The task is to find, among 11 crystals of three elements, one with a Fermi velocity within 0.3 ×10⁵ m/s of 1.5 ×10⁵ m/s. Each candidate requires a separate PBE+D3(BJ) calculation in CP2K. Structures: relaxed with PBEsol prior to these calculations. The mean atomic mass of each candidate is already known and is listed below.

```
candidate     structure  mean atomic mass (u)
LiInAg2         Heusler                  84.4
ZnCuSe2             R3m                  71.7
AlAuO2             P3m1                  64.0
LiCdAg2         Heusler                  83.8
GaInBi2           P-4m2                 150.6
In2AsN             P3m1                  79.6
BaMg2Tl         Heusler                  97.6
AlInAs2           P-6m2                  72.9
LiGaAu     half-Heusler                  91.2
SrCd2Ag          P4/mmm                 105.1
LiCdAg2          P4/mmm                  83.8
```

For crystals of three elements, earlier results indicate that the Fermi velocity is mostly higher where the mean atomic mass is higher. The search uses this as a guide.

The first run, on ZnCuSe2, yields 4.6 ×10⁵ m/s. The value is above the target, which calls for a lower mean atomic mass. AlAuO2, at 64.0 u, gives 1.5 ×10⁵ m/s. The tolerance is met, and this crystal is the one looked for. The search took two runs.